**Screening of films with (11-20) faces for a given surface energy**

Among 8 films with (11-20) faces, we seek one with a surface energy of 0.28 J/m² within 0.06 J/m². The calculations use SevenNet-0 as implemented in SevenNet, one candidate at a time.

For each candidate, the mean nearest-neighbour distance is known from previous calculations. These values are shown below.

```
candidate        crystal structure    film  mean nearest-neighbour distance (Å)
CoAgSi4(11-20)                R-3m   5.7 Å                               2.2932
MgScGaO4(11-20)                R3m   4.9 Å                               1.9470
ScGaHgO4(11-20)                R3m   6.7 Å                               1.9604
TaVN2(11-20)                 P-6m2   8.6 Å                               2.0059
GaBSb2(11-20)                  R3m   8.0 Å                               2.3449
GaAlN2(11-20)                 P3m1   9.5 Å                               1.8767
TiMoC(11-20)                  P3m1   7.5 Å                               2.0530
Al2SbAs(11-20)                 R3m  10.5 Å                               2.4972
```

In earlier results for films with (11-20) faces, a larger mean nearest-neighbour distance usually accompanies a lower surface energy. Candidates are chosen with this in mind. GaAlN2(11-20) is calculated first. The result is 1.91 J/m². This exceeds the target. The next candidate has a larger mean nearest-neighbour distance. We choose GaBSb2(11-20), with 2.3449 Å, which yields 0.24 J/m². This lies within the tolerance, so this crystal is the one looked for.